We look for the strain along [1-100] under uniaxial stress that gives MgCd2Te2Se (P3m1) a mean nearest-neighbour distance of 2.7097 Å, within 0.0006 Å. Each run is a PBEsol calculation in Quantum ESPRESSO. Runs were possible at a fixed set of settings only. These were -2.4, -1.6, -0.8 and 0 %.

At 0 %, the calculation gives 2.7138 Å. The search tries −1.6 % next and gets 2.7079 Å. The reason for this choice is simple. The value was too high, and stretching a crystal usually moves its atoms apart. Fitting a straight line to the last two runs gives about −1.11 %. So the next run is at −0.8 %. It gives 2.7107 Å. The best the search can offer is −0.8 %, with 2.7107 Å. It is not within the tolerance. The target of 2.7097 Å lies between the results for the neighbouring settings −1.6 % and −0.8 %. On a straight line between those results, it would be reached at about −1.09 %.